Worked example: choosing among films that contain scandium by density of states near the Fermi level

We want to find, among 8 films that contain scandium, a crystal with a density of states near the Fermi level of 0.85 states/eV per atom, allowing 0.04 states/eV per atom either way. The density of states near the Fermi level is calculated one candidate after another with LDA in GPAW. The table below lists, for each candidate, the mean nearest-neighbour distance obtained in earlier calculations.

| candidate | crystal structure | film | mean nearest-neighbour distance (Å) |
|---|---|---|---|
| SrScSi2(100) | – | 9 Å, Sc at the surface | 2.6962 |
| ScCoSi(010) | Pnma | 3.9 Å | 2.2654 |
| YSc(001) | – | 10 Å, Sc at the surface | 3.2175 |
| LiSc(0001) | – | 10 Å, Sc at the surface | 3.0527 |
| ScCoTeSe(11-20) | P3m1 | 5.5 Å | 2.4070 |
| ScZr2C3(001) | I4/mmm | 13.8 Å | 2.2678 |
| ScRuGe(10-10) | P-62m | 5.9 Å | 2.5205 |
| ScSb(001) | rock salt | 11.5 Å | 2.8344 |

The search is guided by a trend seen in earlier results for films that contain scandium. In these, the ones with a larger mean nearest-neighbour distance mostly have a higher density of states near the Fermi level as well. The search opens with ScZr2C3(001), whose density of states near the Fermi level is 0.44 states/eV per atom. The value lies below the target, so the next candidate should have a larger mean nearest-neighbour distance. We take ScRuGe(10-10), with 2.5205 Å, and obtain 0.85 states/eV per atom. This crystal is therefore the one we were looking for.